Searching crystals that contain sulfur for a target maximum zone-centre phonon frequency without LO shift

I searched 10 crystals that contain sulfur for a maximum zone-centre phonon frequency without LO shift of 380.29 cm⁻¹, allowing 10.00 cm⁻¹ either way, calculating one candidate at a time with CHGNet 0.3.0+D3(BJ) in the chgnet package.

Earlier calculations give the mean nearest-neighbour distance for all candidates. I list them below.

| candidate | structure | mean nearest-neighbour distance (Å) |
|---|---|---|
| HC5SIO | P2_1/c | 1.40 |
| CdS | wurtzite | 2.54 |
| WSeS | P-3m1 | 2.46 |
| MgZnSeS | P3m1 | 2.38 |
| Cd2SeS | P3m1 | 2.57 |
| TiS3 | P2_1/m | 2.25 |
| SnS2 | CdI2 type | 2.58 |
| AgBiS2 | R-3m | 2.76 |
| W3MoS8 | P-6m2 | 2.41 |
| GaS | P-6m2 | 2.34 |

Among crystals that contain sulfur, the earlier calculations mostly pair a larger mean nearest-neighbour distance with a lower maximum zone-centre phonon frequency without LO shift. I applied this rule only to crystals that contain sulfur when choosing the next candidate. I started with HC5SIO, whose maximum zone-centre phonon frequency without LO shift came out as 3273.29 cm⁻¹. The result was above the target, so the next run was CdS, with its larger mean nearest-neighbour distance of 2.54 Å. It gave 287.84 cm⁻¹. From a linear estimate through the last two results, the target lies near a mean nearest-neighbour distance of 2.50 Å. The closest remaining candidate is WSeS, at 2.46 Å. It gave 382.31 cm⁻¹. That matches the target of 380.29 cm⁻¹ within the tolerance, which makes this crystal the one sought. The search took three runs.